I searched for the biaxial strain in the (110) plane that gives TaAs (I4_1md) a strain normal to the plane of -0.82 %, accepting a deviation of 0.10 %. All runs used PBEsol with VASP 6.6.1. Please keep in mind that only -3, -1.5, +1.5 and +3 % can be computed. Intermediate settings are not accessible.

At +1.5 %, the calculation gives -0.61 %. At this point the result is too high. It is known that a crystal that is stretched in a plane usually gets thinner across it, so the search moves to +3 %. This gives -1.19 %. Between +1.5 % and +3 %, two adjacent settings, the result passes the target of -0.82 %, but neither lies within the tolerance. The search therefore concludes without a match. The nearest result is that of +1.5 %, at -0.61 %, and a straight line between the two results suggests the target would be reached at approximately +2.0 %.